This search looks among 8 crystals that contain aluminium for one whose band gap is 2.21 eV within 0.10 eV, calculating candidates one by one with HSE06+D4 in the unnamed plane-wave code. The crystal structures used here had been relaxed beforehand with a different method, PBEsol.

The mean atomic mass is already known for every candidate and is listed in the table below.

| candidate | structure | mean atomic mass (u) |
|---|---|---|
| Al2In4P3N3 | Cm | 54.02 |
| Al2Ga3N5 | R3m | 33.32 |
| Al3As2P | Imm2 | 43.63 |
| Al2In4As3P3 | Cm | 69.24 |
| Al2In4Sb3P3 | Cm | 80.95 |
| GaAlP2 | P3m1 | 39.66 |
| Al2SiO5 | C2/c | 20.26 |
| GaAlAs2 | P3m1 | 61.64 |

Earlier results for crystals that contain aluminium show that those with a higher mean atomic mass mostly have a smaller band gap, and this guided the choice of candidates.

For the first candidate, Al2In4P3N3, the calculation gives 0.00 eV. With the result too low, the search moves to Al2Ga3N5, whose mean atomic mass of 33.32 u is lower, and obtains 3.61 eV. A straight line through the last two results puts the target at a mean atomic mass of about 41.35 u. Of the remaining candidates, GaAlP2 comes closest (39.66 u), and it gives 2.25 eV. Since this result lies within the tolerance, the crystal is the one sought, and no further candidates were needed.